Adjusting the volume per atom of InCuTe2 (I-42d) by biaxial strain in the (110) plane

Calculations with PBE+D4 in CP2K 2026.2 are carried out at several settings of biaxial strain in the (110) plane in order to determine where the volume per atom of InCuTe2 (I-42d) reaches 31.310 Å³, within 0.040 Å³. Runs can be carried out at 0, +0.75, +1.5 and +2.25 % only.

The search begins at 0 %, where the result is 30.461 Å³.

With the value too low, the relation that stretching a crystal usually gives it more volume determines the side on which to continue. The run at +0.75 % returns 30.727 Å³.

On a linear estimate from the last two runs, the target lies near +2.39 %. The closest setting available is +2.25 %, and the result there is 31.287 Å³.

The result matches the target within the tolerance, and the workflow stops after three runs.